Biaxial strain in the (11-20) plane as a control on the volume per atom of AlGaIn2O6 (P-6m2)

For AlGaIn2O6 (P-6m2), the goal is a volume per atom of 11.430 Å³ within 0.020 Å³, and the biaxial strain in the (11-20) plane that gives it is sought through PBEsol calculations in ABINIT. The available settings were limited to -2, -1, 0, +1 and +2 %.

Starting at 0 %, the calculation gives 11.238 Å³. The value so far is too low. Since stretching a crystal usually gives it more volume, the next setting is +1 %, which gives 11.354 Å³.

The last two runs, joined by a straight line, point to about +1.7 %. The run is made at +2 %, the nearest available setting, with a result of 11.477 Å³. None of the settings meets the tolerance. The results for +1 % and +2 %, which are neighbours, lie on either side of 11.430 Å³. Closest is +2 % with 11.477 Å³, and linear interpolation between the two places the target near +1.6 %.